Among 13 crystals of two elements, we looked for a density of 6.13 g/cm³ to within 0.20 g/cm³, calculating one candidate at a time with PBE in VASP. The table below gives the known mean atomic mass of each candidate.

| candidate | structure | mean atomic mass (u) |
|---|---|---|
| AgAs | rock salt | 91 |
| RuAs3 | ReO3 type | 81 |
| BaBi | R-3m | 173 |
| CsP4 | P4/mmm | 51 |
| Y2Se | R-3m | 86 |
| As2Se | antifluorite | 76 |
| BiS7 | P-3m1 | 54 |
| InAs2 | P-3m1 | 88 |
| Al3Te2 | R-3m | 67 |
| Rb4P | P4/mmm | 75 |
| TiH5 | I4/mmm | 9 |
| Be4Se | Pm-3m | 23 |
| AgCl | CsCl type | 72 |

We used a trend from earlier results for crystals of two elements: those with a higher mean atomic mass mostly have a higher density.

For Al3Te2, the first candidate, the result was 4.55 g/cm³. The result fell short of the target, so we went to InAs2, whose mean atomic mass of 88 u is higher. It gave 6.26 g/cm³. That matched the target of 6.13 g/cm³, and no further crystals were checked.